Objective: find the biaxial strain in the (001) plane at which the minimum direct gap of Ga6SbAsP4 (Pm) reaches 1.038 eV, within 0.020 eV. Method: HSE06@PBE calculations in GPAW. The crystal structures were relaxed beforehand with a different method, PBEsol. Calculations can be carried out for -3.6, -2.4, -1.2 and 0 % only, and at no other setting.

The first run, at 0 %, gives 1.228 eV.

Result of the first run, made at an extreme setting: too high. This leaves settings on one side only. -2.4 % is run next and gives 1.045 eV. This is within tolerance of the target, and the search ends.